## Selecting the biaxial strain in the (100) plane for a given band gap in Zn2BrN (Pnma)

At which biaxial strain in the (100) plane does the band gap of Zn2BrN (Pnma) come to 2.077 eV, within a tolerance of 0.008 eV? Calculations with PBE, carried out in VASP, are used to answer this. Runs were possible at -2.4, -1.2, 0, +1.2 and +2.4 % only, and the discussion below is confined to these settings.

At -1.2 %, the initial calculation yields a value of 2.053 eV. Because the value is too low and one run does not show which way to move, a second setting, +1.2 %, is tried. The result there is 1.851 eV.

Since the change went the wrong way, the setting is moved to the opposite side, to -2.4 %. The result there is 2.073 eV. With this result, the target of 2.077 eV is met within the tolerance, and the search concludes after three runs.